We look for the biaxial strain in the (11-20) plane at which AgBiSe2 (R-3m) has a density of 7.709 g/cm³, within 0.020 g/cm³, and run SevenNet-0 calculations in SevenNet to find it. A run is possible at -2.4, -1.2, 0, +1.2 and +2.4 %, and at no setting in between or beyond.

The search begins at 0 %, which gives 7.781 g/cm³.

Because the value is too high and stretching a crystal usually lowers its density, the search chooses +1.2 % next. That run returns 7.700 g/cm³. With this result inside the tolerance, the search is complete.